This record asks which of 15 crystals of space group Pmm2 that contain sulfur has a lattice parameter a of 3.8124 Å, to within 0.0500 Å. The lattice parameter a is calculated for one candidate at a time with SevenNet-0 in SevenNet 0.13.0. The mean atomic mass of each candidate is already known and is listed below.

| candidate | mean atomic mass (u) |
|---|---|
| Hg2Pb2Te2SeS | 148 |
| ZrHf3S8 | 74 |
| PdPtTeS | 115 |
| Ta3NbS10 | 68 |
| ZnCdSeS | 72 |
| Mg3Cd3SeS5 | 54 |
| Sn2SeS | 87 |
| Cd8Te3Se3S2 | 99 |
| Sn8Te3Se3S2 | 102 |
| TiSnPb2S6 | 77 |
| MgZn2S3 | 42 |
| Ge8Te3Se3S2 | 79 |
| MgZn3S4 | 44 |
| KGaSO | 39 |
| K2Ga2TeSO2 | 51 |

Earlier work on crystals of space group Pmm2 that contain sulfur suggests that their mean atomic masses and lattice parameters a mostly rise together, a higher mean atomic mass going with a larger lattice parameter a. That guided the selection here.

Starting with TiSnPb2S6, the calculated lattice parameter a is 4.6451 Å. As the result exceeds the target, the next candidate has a lower mean atomic mass. KGaSO (39 u) yields 3.3433 Å. Taking the last two results as points on a straight line places the target at a mean atomic mass near 53 u. With 54 u, Mg3Cd3SeS5 is the nearest remaining candidate. It gives 3.8226 Å. The result for Mg3Cd3SeS5, 3.8226 Å, satisfies the target, and the search ends after three runs.